# Finding the pressure that gives Sb4Te3S3 (C2/m) the wanted density

At which pressure does Sb4Te3S3 (C2/m) have a density of 5.83 g/cm³? We accept a deviation of 0.02 g/cm³. The calculations use PBE+D3(BJ) in VASP 6.6.1. Pick the setting from this list: 0, 1, 2 and 3 GPa. Other values cannot be run.

The first run is at 0 GPa. It gives 5.68 g/cm³. The current value is too low. Because pressure raises the density, the next setting is 1 GPa. This run gives 5.83 g/cm³. That meets the target of 5.83 g/cm³. No more runs are needed.